## Matching a target band gap within a set of crystals of space group P-43m

Which of 12 crystals of space group P-43m has a band gap of 1.397 eV, within 0.090 eV? We calculate the band gap one candidate at a time with rSCAN in GPAW 26.7.0. The geometries used here come from an earlier relaxation with PBEsol. We already have the mean atomic mass for all candidates, as listed below.

| candidate | mean atomic mass (u) |
|---|---|
| In4SbAs3 | 100.7 |
| TaCu3Se4 | 85.9 |
| Al3GaP4 | 34.3 |
| Na3CaLaSe4 | 62.6 |
| Na3CaBiSe4 | 70.4 |
| TaCu3S4 | 62.5 |
| Be4TeSe3 | 50.1 |
| Zn4Te3S | 84.5 |
| GaAl3N4 | 25.8 |
| Cu4SO | 50.4 |
| AlIn3As4 | 83.9 |
| Au4SO | 139.3 |

Among crystals of space group P-43m, a higher mean atomic mass has mostly gone with a smaller band gap in earlier results, which helps us decide what to try.

The first candidate is Al3GaP4, with a band gap of 1.938 eV. Since the result is above the target, we pick a crystal with a higher mean atomic mass, namely Cu4SO (50.4 u). It gives 1.407 eV. With this result within the tolerance, we have found our crystal after two runs in total.